## Locating a chosen density of states near the Fermi level among crystals of the CsCl type

The search concerns 8 crystals of the CsCl type, and the goal is a density of states near the Fermi level of 1.613 states/eV per atom, within 0.060 states/eV per atom. With rSCAN in Quantum ESPRESSO, the candidates are calculated one at a time. The crystal structures had been relaxed beforehand with r2SCAN. Already available for all candidates is the mean atomic mass, listed in the following table.

```
candidate  mean atomic mass (u)
WMo                       139.9
AlCo                       43.0
AlNi                       42.8
NbAg                      100.4
RuSi                       64.6
TiW                       115.9
AlRh                       64.9
TiMo                       71.9
```

Previous results for crystals of the CsCl type indicate that a higher mean atomic mass mostly comes with a higher density of states near the Fermi level. Candidates are chosen with this in mind. For AlCo, the first candidate, the calculation gives 0.409 states/eV per atom. Below the target as it is, this result calls for a crystal with a higher mean atomic mass. The choice falls on TiW, with 115.9 u, which gives 1.643 states/eV per atom. Here the target of 1.613 states/eV per atom is met, and the crystal in question has been found after two runs.